The aim was to find the biaxial strain in the (111) plane at which the density of Li3Sb (Fm-3m) reached 3.60 g/cm³, within 0.02 g/cm³. This was answered with PBEsol calculations in SIESTA. No runs were possible between or beyond the listed settings, which were -2.4, -1.2, 0, +1.2 and +2.4 %.

The first run, at 0 %, gave 3.43 g/cm³. The next setting, -1.2 %, was chosen on the side indicated by the fact that stretching a crystal usually lowers its density, as the value so far was too low. It gave 3.51 g/cm³.

From the last two runs, a linear estimate pointed to about -2.6 %. At -2.4 %, the nearest setting available, the result was 3.60 g/cm³. The result fell within the tolerance, and no further runs were needed.